**Hunting for a particular ionisation energy among films with (11-20) faces that contain selenium**

Here the search runs over 11 films with (11-20) faces that contain selenium: the aim is an ionisation energy of 5.49 eV, within 0.06 eV, and each candidate is calculated on its own with PBEsol in VASP 6.6.1. The band gap of every candidate is known from earlier calculations and is listed here.

| candidate | crystal structure | film | band gap (eV) |
|---|---|---|---|
| ScTlSe2(11-20) | R-3m | 5.9 Å | 0.56 |
| CdHg2Se3(11-20) | P3m1 | 6.5 Å | 0.89 |
| Zn5TeSe2S2(11-20) | R3m | 4.0 Å | 2.65 |
| ZnHgSe2(11-20) | R3m | 10.4 Å | 0.86 |
| SnPb4TeSe4(11-20) | R3m | 6.5 Å | 0.41 |
| AlCdAsSe(11-20) | R3m | 8.2 Å | 1.67 |
| Zn5SeS4(11-20) | R3m | 5.7 Å | 2.51 |
| ZnCd3Se2S2(11-20) | R3m | 8.2 Å | 1.63 |
| YInTeSe(11-20) | R3m | 6.3 Å | 1.13 |
| Cd4Te2SeS(11-20) | R3m | 8.8 Å | 1.37 |
| La2SeO2(11-20) | P-3m1 | 8.1 Å | 2.16 |

The choice is guided by what earlier results show for films with (11-20) faces that contain selenium: those with a larger band gap mostly also have a higher ionisation energy. The first candidate is SnPb4TeSe4(11-20), with an ionisation energy of 4.47 eV. To bring the value up, the next choice has a larger band gap: ZnCd3Se2S2(11-20), at 1.63 eV, giving 5.88 eV. Joining the last two results with a straight line gives a band gap of about 1.29 eV for the target, and among the remaining crystals Cd4Te2SeS(11-20) (1.37 eV) lies nearest. Its result is 5.51 eV. That settles it: this is the crystal that meets the target of 5.49 eV.